At which biaxial strain in the (001) plane does the in-plane stress of GaAlN2 (P4/mmm) reach -8.2 GPa, within 0.8 GPa? Calculations with SCAN in GPAW 26.7.0 answer this. Runs can be performed at -1.6, -0.8, +0.8 and +1.6 % and at no other setting.

Starting at +0.8 % gives 3.7 GPa.

Because more stretching needs more tensile stress, a value that is too high calls for a move to -1.6 %. That setting gives -8.7 GPa. The result is within the tolerance, so the search stops here, after two runs.